We look for the biaxial strain in the (0001) plane at which WMoSe2S2 (P3m1) has a density of 7.62 g/cm³ (to within 0.03 g/cm³), using PBE+D3(BJ) in the unnamed code. Runs can be performed at -2, -1, 0, +1 and +2 %, but not at any intermediate setting.

We start at 0 %, which gives 7.49 g/cm³.

Because stretching a crystal usually lowers its density, a value that is too low points toward −2 %. That run gives 7.75 g/cm³.

By a linear estimate the target lies near −1.0 %. The nearest setting we can use is −1 %, which gives 7.62 g/cm³.

This lies within the tolerance, which completes the search.